Locating the target band gap in a screen of crystals of space group Fm-3m

We look for a crystal among 11 crystals of space group Fm-3m with a band gap of 3.30 eV, to within 0.10 eV. Each run covers one candidate, with PW91 in VASP 6.6.1.

For each candidate, the formation energy from earlier calculations is listed below.

\begin{tabular}{lr}
\hline
candidate & formation energy (eV/atom) \\
\hline
TaTlPb2O6 & -1.615 \\
Ti3Sn & -0.176 \\
Zr3Sn & -0.208 \\
Ni3Sn & -0.142 \\
Ba2ZrHfO6 & -3.429 \\
Hf3Sn & -0.013 \\
YAg2AuCl6 & -0.793 \\
K2YAuCl6 & -1.706 \\
TaPb2BiO6 & -1.720 \\
Ca2OsH6 & -0.627 \\
SrCaSn2O6 & -2.226 \\
\hline
\end{tabular}

In earlier results for crystals of space group Fm-3m, the band gap is mostly smaller where the formation energy is higher. This is used to pick candidates.

1. The first calculation, for Ca2OsH6, gives 2.66 eV.
2. This is too low, so next is a crystal with a lower formation energy: YAg2AuCl6, with -0.793 eV/atom. It gives 0.00 eV.
3. The result for YAg2AuCl6 runs against the rule of thumb, showing that formation energy is not the only factor. We continue. Since the value is too low, we pick Ba2ZrHfO6, whose formation energy is lower at -3.429 eV/atom. The result is 3.30 eV.

This crystal is therefore the one looked for. Search complete after three runs.